A search over strain along [0001] under uniaxial stress for a chosen volume per atom of ZrTaC2 (R-3m)

Calculations with MACE-MPA-0 in MACE were used to determine at which strain along [0001] under uniaxial stress the volume per atom of ZrTaC2 (R-3m) came to 12.07 Å³, within 0.01 Å³. The calculations were restricted to the settings -2, -1, 0, +1 and +2 %, and no other values were accessible.

The search began at 0 %, which gave 12.01 Å³. The value so far was too low. Since stretching a crystal usually gives it more volume, the next run used +1 %, which gave 12.07 Å³. The search was therefore finished, having reached 12.07 Å³ within the tolerance.